# Looking through films with (0001) faces for the ionisation energy we are after

Here is the question. Which of these 14 films with (0001) faces has an ionisation energy of 3.875 eV, within 0.100 eV? We calculate the ionisation energy one candidate at a time, with LDA in CP2K.

We start from what earlier calculations give us. That is the band gap of every candidate, listed below.

```
candidate         crystal structure                     film  band gap (eV)
Cu6Ag2SeO3(0001)                  –  12 Å, Se at the surface            0.9
Al5InO9(0001)                     –  13 Å, In at the surface            2.2
Al5GaO9(0001)                     –  13 Å, Ga at the surface            4.1
La2O3(0001)                   P-3m1                   18.1 Å            3.8
SiGe(0001)                    P-6m2         19.3 Å, H-capped            0.5
Ga2O3(0001)                    R-3c                    9.0 Å            2.9
Al2O3(0001)                       –  13 Å, Al at the surface            5.3
ScAl5O9(0001)                     –  13 Å, Sc at the surface            2.5
Te(0001)                     P3_121                    5.9 Å            0.5
Cu3AgO2(0001)                     –   12 Å, O at the surface            0.8
Ge3N4(0001)                  P6_3/m                    6.2 Å            1.4
B6P(0001)                      R-3m                    7.9 Å            1.1
Si15Sb2N18(0001)                  –   7 Å, Sb at the surface            1.4
MgSnO3(0001)                    R-3                   18.8 Å            3.0
```

Among films with (0001) faces, earlier results link the two properties. A larger band gap mostly comes with a higher ionisation energy. That guides the next choice.

1. The first candidate is Cu3AgO2(0001). Its ionisation energy comes out at 5.602 eV.
2. Above target. We go to SiGe(0001), with its smaller band gap of 0.5 eV, and get 3.850 eV.

This is close enough to 3.875 eV. So this crystal is the one we wanted.